### The birefringence of ThO2 (fluorite) as a function of biaxial strain in the (001) plane

We look for the biaxial strain in the (001) plane that brings the birefringence of ThO2 (fluorite) to 0.015, to within 0.003, calculating with r2SCAN in the unnamed code. Calculations were possible only at -2, -1, 0, +1 and +2 %.

At +2 %, the first calculation gives -0.033.

With the first run at an extreme setting and its value too low, every remaining setting lies on one side of it. Of these, we take +1 % next, and it gives -0.017.

Going by a straight line through the last two runs, the target lies at about -1.0 %. So the next run is at -1 %, the nearest possible setting, which gives 0.017.

That is close enough to the target of 0.015, and the search stops after three runs.